We determine the biaxial strain in the (100) plane at which the maximum zone-centre phonon frequency without LO shift of BaTiO3 (Amm2) reaches 558.2 cm⁻¹, within 3.0 cm⁻¹, using revPBE calculations in SIESTA. Calculations are available only at -2.4, -1.2, 0, +1.2 and +2.4 %.

We begin at 0 %, which gives 575.1 cm⁻¹. The value is too high. One run cannot indicate the direction, so we add a second run at -1.2 %, which gives 556.2 cm⁻¹. The result meets the target of 558.2 cm⁻¹ within the tolerance, ending the search after two runs.